From a set of 12 crystals of space group R3m, a crystal with a minimum optical phonon frequency of 31.30 cm⁻¹, within 2.00 cm⁻¹, is to be found. For this, GFN1-xTB calculations in tblite are carried out on one candidate after another.

Earlier calculations provide the volume per atom for every candidate. These values are given in the following table.

| candidate | volume per atom (Å³) |
|---|---|
| Si6GeSn3 | 24.83 |
| AlGa3InP5 | 22.79 |
| Al4InP5 | 22.48 |
| Al5In2P7 | 22.86 |
| Al3In2AsP4 | 23.36 |
| Al2Ga5SbAs6 | 24.02 |
| AlIn6As3P4 | 26.19 |
| Si5GeSn2 | 24.57 |
| B4SbAsP2 | 13.36 |
| Si4PbC5 | 12.32 |
| Si4Sn | 23.69 |
| Ga7As2P5 | 22.91 |

Among crystals of space group R3m, earlier results indicate that a larger volume per atom mostly goes with a lower minimum optical phonon frequency. The search uses this as a guide.

1. The search starts with Al4InP5, for which the calculation gives 42.90 cm⁻¹.
2. The result lies above the target. Moving to a larger volume per atom, the next candidate is Si6GeSn3 (24.83 Å³), which gives 30.45 cm⁻¹.

This satisfies the tolerance, so the crystal is the one sought. The search required two runs in total.